The band gap of SiC (P6_3mc) is to be brought to 1.771 eV, within 0.020 eV, by adjusting the shear strain between [11-20] and [0001]. Each setting is calculated with PBE+D3 using CP2K 2026.2. All crystal structures were relaxed beforehand with PBE. Calculations are available only at the following settings: 0, +1.8, +3.6 and +5.4 %.

At 0 %, the first run yields 2.100 eV.

The search proceeds to +1.8 % and obtains 2.031 eV. This follows from the first run, made at the edge of the range, having returned too high a value, which left only one side to explore.

That moved towards the target without reaching it, so the search goes further, to +5.4 %, which gives 1.780 eV.

As this falls within the tolerance, the search is complete.